# The biaxial strain in the (0001) plane at which AlIn4P5 (R3m) reaches a given mean nearest-neighbour distance

At what biaxial strain in the (0001) plane does the mean nearest-neighbour distance of AlIn4P5 (R3m) come to 2.5016 Å, within 0.0020 Å? This is answered by calculations with PBE, carried out in Quantum ESPRESSO. Calculations exist at -3, -2, -1 and 0 %. Settings in between were not run.

The first run, at 0 %, gives 2.5124 Å.

The value so far is too high. Since stretching a crystal usually moves its atoms apart, the next run uses -2 %, which gives 2.4893 Å.

Following a straight line through the two most recent runs, the target would be met at roughly -0.9 %. At -1 %, the nearest setting, the result is 2.5007 Å.

That lies close enough to the target of 2.5016 Å, so no further runs are needed.